This section reports on a search for the thickness of a film with (110) faces at which AgIO4 (I-42m) attains a minimum direct gap of 0.663 eV, with a tolerance of 0.040 eV. All runs use PBEsol in CP2K. Before the present calculations, PBE had been used to relax the crystal structures. Calculations can be carried out only at the following settings: 3.7, 7.4, 11.1 and 14.7 Å.

The initial run was made at 11.1 Å and produced 0.813 eV. As the value is too high and the direction of the dependence is not yet known, a second run followed at 3.7 Å, with the result 1.511 eV.

The last step went in the wrong direction, so the next run was made on the other side, at 14.7 Å. It gave 0.663 eV. The result is within the tolerance, so no further runs are required.